A search over films that contain calcium for a chosen ionisation energy

In this exercise we look among 10 films that contain calcium for one with an ionisation energy of 6.74 eV, within 0.10 eV. The ionisation energy is calculated for one candidate at a time with PBEsol in Quantum ESPRESSO 7.5. The table below lists the band gap of every candidate, taken from earlier calculations.

| candidate | crystal structure | film | band gap (eV) |
|---|---|---|---|
| CaMgO4(001) | P2_1/c | 7.8 Å | 3.007 |
| CaZnF4(010) | Cmmm | 3.5 Å | 3.649 |
| CaAl2O4(010) | P2_1/m | 5.7 Å | 3.821 |
| Ca2OsH6(111) | Fm-3m | 4.1 Å | 2.681 |
| CaBr2(001) | Pnnm | 8.6 Å | 4.484 |
| CaZn2Sb2(11-20) | P-3m1 | 6.6 Å | 0.389 |
| Ba2Ca3Cl10(001) | – | 10 Å, Ba at the surface | 4.212 |
| CaO(001) | rock salt | 14.3 Å | 3.077 |
| Ba2CaB2O6(100) | C2/m | 12.6 Å | 3.104 |
| CaMgSi(001) | Pnma | 8.2 Å | 0.207 |

Among films that contain calcium, earlier results show that the ionisation energy is mostly higher when the band gap is larger, which gives us a sensible order in which to test the candidates.

1. The calculation for CaMgSi(001), our first candidate, yields 2.69 eV.
2. The result lies below the target. Following the rule of thumb, we pick a crystal whose band gap is larger, namely CaBr2(001) (4.484 eV), and obtain 6.81 eV.

The search among the crystals is complete, since this one meets the target of 6.74 eV.